Among 12 crystals of space group P6_3/mmc that contain magnesium, we searched for one with a volume per atom of 27.7 Å³, within 0.8 Å³, calculating the volume per atom with PBEsol in the unnamed code for one candidate at a time.

Each candidate is listed below together with its known mean atomic mass.

```json
[
  {"candidate": "LaMg2", "mean atomic mass (u)": 63},
  {"candidate": "YMgGe", "mean atomic mass (u)": 62},
  {"candidate": "MgCuP", "mean atomic mass (u)": 40},
  {"candidate": "MgAgN", "mean atomic mass (u)": 49},
  {"candidate": "Mg2PtSn", "mean atomic mass (u)": 91},
  {"candidate": "CsMgBr3", "mean atomic mass (u)": 79},
  {"candidate": "SrMg2", "mean atomic mass (u)": 45},
  {"candidate": "MgO", "mean atomic mass (u)": 20},
  {"candidate": "CaMg2", "mean atomic mass (u)": 30},
  {"candidate": "Mg2AlInO5", "mean atomic mass (u)": 30},
  {"candidate": "MgCN2", "mean atomic mass (u)": 16},
  {"candidate": "Mg3ZnAg2", "mean atomic mass (u)": 59}
]
```

The selection relied on a trend observed earlier for crystals of space group P6_3/mmc that contain magnesium: where the mean atomic mass was higher, the volume per atom was mostly larger as well.

First, 32.0 Å³ was obtained for CsMgBr3.

Since the value exceeded the target, the next candidate was chosen with a lower mean atomic mass. The calculation for LaMg2 (63 u) yielded 27.3 Å³.

The search among crystals ended here, as this candidate matched the target within the tolerance.